Tuning the mean nearest-neighbour distance of Ta3Pt5W2 (P4/mmm) by biaxial strain in the (001) plane

Looking for the biaxial strain in the (001) plane that gives Ta3Pt5W2 (P4/mmm) a mean nearest-neighbour distance of 2.739 Å (within 0.003 Å). Using PBEsol in Quantum ESPRESSO. We can compute at -2.25, -1.5, -0.75 and 0 % and at no other settings.

At 0 % the value is 2.758 Å. -0.75 % is next, because stretching a crystal usually moves its atoms apart and the value so far is too high. It gives 2.738 Å. This is within the tolerance of the target. The search ends. Interpolating between runs, exactly 2.739 Å would come at about -0.713 %.